Finding the biaxial strain in the (0001) plane that gives ZnGeN2 (R-3m) the right band gap

The aim here is to find the biaxial strain in the (0001) plane at which the band gap of ZnGeN2 (R-3m) reaches 0.592 eV, within 0.020 eV. Calculations with PBEsol in VASP provide the answer. Runs are available at -2.4, -1.2, 0, +1.2 and +2.4 % and at no other settings.

Starting at -1.2 %, the calculation returns 0.865 eV. Since the value is too high and the direction is not yet known, a second run is made at +1.2 %. It yields 0.641 eV. That moved in the right direction without quite getting there, and a run further on at +2.4 % gives 0.549 eV. The search closes without a match. The target of 0.592 eV lies between the results for +1.2 % and +2.4 %, two adjacent settings, but both miss by more than the tolerance allows. Of the pair, +2.4 % comes nearest with 0.549 eV. Interpolating linearly between them puts the target at about +1.8 %.